### Mo (bcc): determination of the share of Mo replaced by Pb required for a specified distance to the site's neighbours

The task is to find the share of Mo replaced by Pb at which the distance to the site's neighbours of Mo (bcc) reaches 2.832 Å, to within 0.002 Å. Calculations with EAM in LAMMPS are used to answer it. Calculations can only be run at the following settings: 0, 1.85, 3.12 and 6.25 %.

The initial run was made at 6.25 % and gave 2.855 Å. Because the first setting was at the edge of the range and its value was too high, the remaining settings all lie in one direction. 1.85 % follows and returns 2.832 Å. That is close enough to the target, and the search stops at this point.